We determine, with PBEsol in GPAW, the biaxial strain in the (001) plane at which Co2Mo (cubic Laves) attains a maximum atomic spin moment of 0.497 μB to within 0.020 μB. The accessible settings are restricted to -2.4, -1.2, 0, +1.2 and +2.4 %.

A first calculation at 0 % yields 0.555 μB.

Too high, but the trend is not yet known. A second run at -1.2 % yields 0.492 μB. This is within tolerance, and the search ends.